This search examines 16 crystals of four elements for a mean nearest-neighbour distance of 2.6417 Å, with a tolerance of 0.0300 Å. Each candidate is calculated individually with PBEsol, using GPAW 26.7.0. For all candidates, the mean atomic mass is available in advance, as shown below.

| candidate | mean atomic mass (u) |
|---|---|
| Ti2VWO8 (Cmm2) | 38.2 |
| MnFe2Ni2Pt3 (Pmmm) | 108.7 |
| NiPbBi2O6 (R3) | 78.0 |
| HfNbCN (P4/mmm) | 74.4 |
| InCuAgPd3 (P3m1) | 100.9 |
| Hf5NbC2N4 (P-3m1) | 88.8 |
| SrHfAl2O6 (I-42m) | 41.6 |
| Ti3Nb3Al2C4 (P3m1) | 43.7 |
| Al2GaInP4 (Cm) | 45.3 |
| CaGeCS (Pmm2) | 39.2 |
| LaLuSc2Se6 (P3m1) | 87.8 |
| Ta2NiPtSi4 (Pm) | 91.0 |
| RbK3Na4Se4 (P-43m) | 50.9 |
| LaTi2BiO6 (P4/mmm) | 54.0 |
| HfTiV2Mo8 (Pmm2) | 91.3 |
| HfTi2SnO8 (Imm2) | 43.4 |

In earlier results for crystals of four elements, the crystals with a higher mean atomic mass mostly also have a larger mean nearest-neighbour distance. The search makes use of this.

The first candidate is Ta2NiPtSi4, with a calculated mean nearest-neighbour distance of 2.3781 Å.

Since the result is too low, the search moves to a higher mean atomic mass. The candidate MnFe2Ni2Pt3, whose mean atomic mass is 108.7 u, gives 2.6166 Å.

This result matches the target within the tolerance, so the crystal is the one being looked for. The search required two runs.